Searching among crystals of space group P-6m2 that contain palladium for a target degree of spin polarisation near the Fermi level

Here the search runs over 8 crystals of space group P-6m2 that contain palladium, seeking a degree of spin polarisation near the Fermi level of 82.49 % within 2.00 %. We compute one candidate at a time, with PBE in Quantum ESPRESSO. We already have the volume per atom for each candidate from previous calculations:

| candidate | volume per atom (Å³) |
|---|---|
| Ni5Pd | 11.835 |
| Mn2CoPd | 13.908 |
| CoNi2Pd | 12.217 |
| Co2NiPd | 12.225 |
| Fe2CoPd | 12.725 |
| Co2PdRuGe2 | 13.526 |
| PdRu4Si | 14.096 |
| Co3Pd | 12.200 |

For crystals of space group P-6m2 that contain palladium, previous results suggest that the degree of spin polarisation near the Fermi level is mostly lower where the volume per atom is larger. The choice is guided by this.

The first candidate is CoNi2Pd, with a degree of spin polarisation near the Fermi level of 71.12 %.

Too low. The next candidate, Ni5Pd, has a smaller volume per atom (11.835 Å³) and gives 82.21 %.

That matches 82.49 % within the tolerance, so this crystal is the one sought, found after two runs.